### Finding the biaxial strain in the (0001) plane at which SiC (R3m) reaches a target effective electron mass

The task is to bring the effective electron mass of SiC (R3m) to 0.554 mₑ, within 0.002 mₑ, by changing the biaxial strain in the (0001) plane. Each run is an optB88-vdW calculation in SIESTA 5.4.2. The crystal structures were relaxed beforehand with PBEsol. We can only run the calculation at -3, -1.5, 0, +1.5 and +3 %. No other settings are available.

We start at +1.5 %. The result is 0.445 mₑ. This is too low. One run does not show which way to go, so we try −1.5 %. It gives 0.553 mₑ. This is close enough to 0.554 mₑ. The search ends after two runs.